Selection of a crystal with a chosen defect formation energy from lead vacancies

This search runs through 9 lead vacancies to find a defect formation energy of 4.31 eV, allowing 0.10 eV. Calculations with PBE in the unnamed code are done for one crystal at a time.

Earlier calculations provide the following outward shift of the neighbours for the candidates.

| candidate | crystal structure | defect | mean outward shift of neighbours (Å) |
|---|---|---|---|
| ScNbPb2O6 | Amm2 | Pb vacancy, cell of 29 atoms | 0.26 |
| CdPb5Te6 | C2/m | Pb vacancy (site 1 of 3), cell of 23 atoms | -0.02 |
| Ti2CdPb | I4/mmm | Pb vacancy, cell of 31 atoms | -0.07 |
| SiGe2Pb | P3m1 | Pb vacancy (next to 4 Ge), cell of 31 atoms | -0.65 |
| GePb2 | I-4m2 | Pb vacancy (next to 4 Ge), cell of 29 atoms | -0.93 |
| ZrTiPb2O6 | P4mm | Pb vacancy, cell of 29 atoms | -0.01 |
| GePb3C2 | P3m1 | Pb vacancy (next to 1 C), cell of 23 atoms | -0.07 |
| Pb7SeS6 | C2/m | Pb vacancy (site 4 of 4), cell of 27 atoms | 0.15 |
| SnPbTe2 | C2/m | Pb vacancy, cell of 31 atoms | 0.00 |

The choice is guided by earlier results for lead vacancies. In these, a larger outward shift of the neighbours mostly accompanies a higher defect formation energy.

1. The first candidate is the Pb vacancy in GePb3C2. Its defect formation energy comes out as -0.38 eV.
2. The result falls short of the target. The next candidate should have a larger outward shift of the neighbours, and the Pb vacancy in ScNbPb2O6, at 0.26 Å, is chosen. It yields 4.36 eV.

The target was 4.31 eV. This crystal meets it within the tolerance, so the search stops here.